### Finding the biaxial strain in the (100) plane that gives CdHgTeS (P2) a prescribed mean nearest-neighbour distance

At what biaxial strain in the (100) plane does the mean nearest-neighbour distance of CdHgTeS (P2) come to 2.6500 Å? A result within 0.0009 Å is accepted, and each run is made with PBE in VASP. Calculations can be carried out at the following settings only: -1.5, 0, +1.5 and +3 %.

A starting value of 2.6333 Å is obtained at -1.5 %. The next setting is fixed by the observation that stretching a crystal usually moves its atoms apart. As the present value is too low, the run is made at 0 %. It gives 2.6390 Å. A straight line through the last two runs reaches the target at about +2.9 %. The nearest available setting is +3 %, which gives 2.6505 Å. The required value, 2.6500 Å, is reproduced within the tolerance, and the search is concluded.